The aim is to set the biaxial strain in the (0001) plane so that ZrNbN2 (P-6m2) reaches a Fermi velocity of 3.972 ×10⁵ m/s, to within 0.020 ×10⁵ m/s. Calculations with PBE in Elk 10.4.9 are used for this. Calculations can be run at -3, -1.5, 0, +1.5 and +3 %, and at no other setting.

At -3 %, the starting point, the value is 4.472 ×10⁵ m/s. The first setting was the outermost one available. Its value was too high. So the remaining choices all lie on one side. We try -1.5 % next and obtain 4.353 ×10⁵ m/s. A linear estimate from the last two points puts the target near +3.3 %. We run at +3 %, the closest setting on offer, and get 3.970 ×10⁵ m/s. The target is met at +3 %, with 3.970 ×10⁵ m/s. In total we needed three runs.